Screening crystals that contain lead by maximum zone-centre phonon frequency without LO shift

Which crystal, of 11 crystals that contain lead, reaches a maximum zone-centre phonon frequency without LO shift of 767.9 cm⁻¹, within 20.0 cm⁻¹? Candidates are calculated singly with SevenNet-0 in SevenNet 0.13.0.

Candidates with their known mean atomic mass:

```
candidate	structure	mean atomic mass (u)
BaPbBr2F2	R-3m	90
SrZrRuPbO6	Pmmm	58
TaPb2BiO6	Amm2	90
BaRu2PbO6	P4/mmm	64
TiPbBi2O6	Pmm2	77
Tl2SnPbF6	P4/mmm	85
Ti2SnPbO6	R32	52
Si2Sn2Pb	R3m	100
YbPbTe2	R-3m	159
SiGe4Pb3	P3m1	118
BaNb2PbO6	P4/mmm	63
```

The choice is guided by earlier results for crystals that contain lead: where the mean atomic mass is higher, the maximum zone-centre phonon frequency without LO shift is mostly lower. The search starts with Tl2SnPbF6, which gives 367.9 cm⁻¹. Below the target. Ti2SnPbO6 has a lower mean atomic mass, 52 u, and gives 748.5 cm⁻¹. The result lies within the tolerance, so this is the crystal being sought.